**Tuning the mean nearest-neighbour distance of SnSb2Te2Se2 (single layer) by strain along a shortest lattice vector under uniaxial stress**

Aim: find the strain along a shortest lattice vector under uniaxial stress at which SnSb2Te2Se2 (single layer) has a mean nearest-neighbour distance of 2.9184 Å, within 0.0009 Å. The runs use r2SCAN in GPAW. Worth bearing in mind that runs are limited to 0, +0.8, +1.6 and +3.2 %.

Starting at 0 %, the result is 2.9255 Å. Value too high on the first run, at the limit of the range. With only one side left to try, +0.8 % is the obvious next step. It returns 2.9234 Å. On a straight line through the last two results, the target would lie at about +2.70 %. The nearest setting to hand is +3.2 %. It gives 2.9168 Å. The target lies between the results at +0.8 % and +3.2 %, so the next run is at +1.6 %, between the two. It gives 2.9211 Å. Neither +1.6 % nor +3.2 % is close enough, although 2.9184 Å lies between their results and no setting exists in between. The nearer of the two is +3.2 %, at 2.9168 Å. A linear estimate gives roughly +2.60 % for the target.